A target minimum optical phonon frequency among crystals of space group Pm-3 that contain silicon

Which of these 8 crystals of space group Pm-3 that contain silicon reaches a minimum optical phonon frequency of 77 cm⁻¹, within 1 cm⁻¹? We find out by running MACE-MPA-0 in MACE 0.3.16 on one candidate after another. The table lists the volume per atom of each candidate, as known from earlier calculations.

| candidate | volume per atom (Å³) |
|---|---|
| V6AuSi | 13.695 |
| V6PdSi | 13.206 |
| V6NiSi | 12.642 |
| Mo6SiAs | 15.115 |
| Cr6SiAs | 11.517 |
| Nb6InSi | 17.873 |
| Nb6SiAs | 17.009 |
| Ta6SiGe | 16.426 |

For crystals of space group Pm-3 that contain silicon, earlier results suggest a simple rule: a larger volume per atom mostly means a lower minimum optical phonon frequency. We follow it here.

1. Our first calculation, for V6PdSi, gives 112 cm⁻¹.
2. Too high, so we move to a larger volume per atom and try Nb6SiAs (17.009 Å³), which gives 120 cm⁻¹.
3. For Nb6SiAs, the value went the wrong way despite the rule of thumb. Clearly the volume per atom does not decide everything, and the search continues. Since the result is above the target, we pick Nb6InSi, with a larger volume per atom of 17.873 Å³. Result: 77 cm⁻¹.

So this is the crystal we wanted, and the search ends here.